This brief records a search for the pressure that brings the density of Ni7IrSi8 (Cm) to 7.114 g/cm³, to within 0.010 g/cm³, using PBEsol as implemented in GPAW 26.7.0. Results can be obtained at 0, 2, 4 and 6 GPa. Intermediate or additional settings are not available.

The first run, at 0 GPa, gives 7.036 g/cm³.

At this stage the result is too low. It is known that pressure raises the density. The search therefore moves to 2 GPa, where the value is 7.109 g/cm³. With this result inside the tolerance, the search stops.